Using VASP with SCAN, we calculate the density of states near the Fermi level of 16 crystals that contain zinc one at a time until one comes within 0.030 states/eV per atom of 0.687 states/eV per atom. Earlier calculations give the mean nearest-neighbour distance of each candidate, as listed below.

| candidate | mean nearest-neighbour distance (Å) |
|---|---|
| TaZnO3 (cubic perovskite) | 2.139 |
| Ca3ZnO (Pm-3m) | 2.600 |
| LuZn (CsCl type) | 2.973 |
| Ba3ZnO (Pm-3m) | 2.948 |
| Mg3ZnN (Pm-3m) | 2.291 |
| SrMg2ZnIn (I4mm) | 2.890 |
| Sr3ZnO (Pm-3m) | 2.786 |
| ZnNi3N (Pm-3m) | 2.010 |
| ZnAgH2 (P4/mmm) | 1.901 |
| ZnCdAsCl (P-6m2) | 2.643 |
| ZnCdO2 (P4/mmm) | 2.257 |
| ScZn3B (Pm-3m) | 2.255 |
| ZnBePb2As4 (I-42m) | 2.406 |
| ZnAuH2 (P4/mmm) | 1.923 |
| ZnCd3N (Pm-3m) | 2.470 |
| ZnN (zinc blende) | 1.959 |

Among crystals that contain zinc, earlier results indicate that the mean nearest-neighbour distance and the density of states near the Fermi level tend to rise together. This is used to guide the choice.

The search opens with ZnCd3N, and its density of states near the Fermi level is 0.399 states/eV per atom. Too low, so a larger mean nearest-neighbour distance is called for. The next choice is SrMg2ZnIn, at 2.890 Å, and it yields 0.588 states/eV per atom. Since the result is below the target, the next candidate should have a larger mean nearest-neighbour distance. We pick LuZn (2.973 Å), which gives 0.678 states/eV per atom. That makes it the crystal the search was after, and it ends after three runs.